We looked for the pressure at which AlIr (CsCl type) has a mean nearest-neighbour distance of 2.606 Å, to within 0.001 Å, using PBE in SIESTA 5.4.2. Only the settings 0, 2.5, 5 and 7.5 GPa were available for the runs.

Starting at 5 GPa, we obtained 2.598 Å. Because pressure usually brings the atoms closer together and the last result was too low, the next setting followed directly: 0 GPa. Its run gave 2.615 Å. Drawing a straight line through the last two results put the target near 2.6 GPa. The closest setting we could use was 2.5 GPa. It gave 2.606 Å. This was close enough to 2.606 Å, which ended the search after three runs.